**Biaxial strain in the (0001) plane and the Fermi velocity of WMoN2 (P-3m1)**

The aim is to find the biaxial strain in the (0001) plane at which the Fermi velocity of WMoN2 (P-3m1) reaches 7.151 ×10⁵ m/s, within 0.010 ×10⁵ m/s. This is determined by calculations with PBEsol in SIESTA 5.4.2. Calculations can be carried out only at the following settings: 0, +0.8, +1.6 and +2.4 %.

The first run, at 0 %, gives 7.434 ×10⁵ m/s. At the limit of the range the value obtained was higher than required. The search therefore moves inward to +0.8 %, for which the calculation gives 7.372 ×10⁵ m/s.

The direction was correct, though the step was too small. At +1.6 %, further along, the result is 7.272 ×10⁵ m/s. A linear estimate from the last two runs places the target near +2.57 %. The closest available setting is +2.4 %, which gives 7.151 ×10⁵ m/s. As this is within the tolerance of the target value, no further runs were made. The search required four runs.